For TaP (I4_1md), the biaxial strain in the (100) plane is varied until the strain normal to the plane is within 0.300 % of −1.174 %. All runs use PBEsol in GPAW. Calculations are available only at -3, -1.5, +1.5 and +3 %.

Starting value: −2.436 % at +3 %. Value so far: too low. Physically, a crystal that is stretched in a plane usually gets thinner across it. The search therefore moves to +1.5 %, with the result −1.319 %. This is within the tolerance, and the search ends.